**Which of the crystals of three elements has the wanted minimum direct gap**

One candidate at a time, LAK runs in VASP look for a crystal among 8 crystals of three elements with a minimum direct gap of 3.05 eV, within 0.05 eV. The geometries used here were relaxed with PBEsol beforehand.

Below, the mean atomic mass of each candidate, known in advance.

```
candidate	structure	mean atomic mass (u)
Sc2GaN3	P-3m1	33.6
CdPb5Se6	C2/m	135.2
MgCdO2	P4/mmm	42.2
BiVO4	I4_1/amd	54.0
In2TeS	Pmn2_1	97.3
Sc3GaN4	R-3m	32.6
Cs3P2Cl9	P-3m1	55.7
Na2PS3	C2/m	28.9
```

The choice is guided by earlier results for crystals of three elements: a higher mean atomic mass has mostly come with a smaller minimum direct gap. Na2PS3 comes first. Its minimum direct gap is 3.70 eV. This is too high. The next candidate should have a higher mean atomic mass. Cs3P2Cl9, at 55.7 u, gives 2.21 eV. From the last two results, a straight line points to a mean atomic mass near 40.6 u. MgCdO2 is nearest among those left, with 42.2 u, and gives 3.06 eV. This crystal fits the target, so the search stops here.